Which strain along [001] under uniaxial stress gives Ba2ZrTiO6 (P4/mmm) a minimum direct gap of 3.840 eV within 0.006 eV? Calculations with HSE06 in VASP 6.6.1 answer this. Structure relaxation had been done beforehand with r2SCAN. The accessible settings are limited to -2, -1, 0, +1 and +2 %.

Starting from 0 % gives 3.793 eV. This is too low, and one run does not show which way to go. A second run at -1 % gives 3.829 eV. The last step went the right way but not far enough. Going further, to -2 %, gives 3.844 eV. The tolerance is met, and the search concludes. Between the runs, interpolation gives about -1.73 % for exactly 3.840 eV.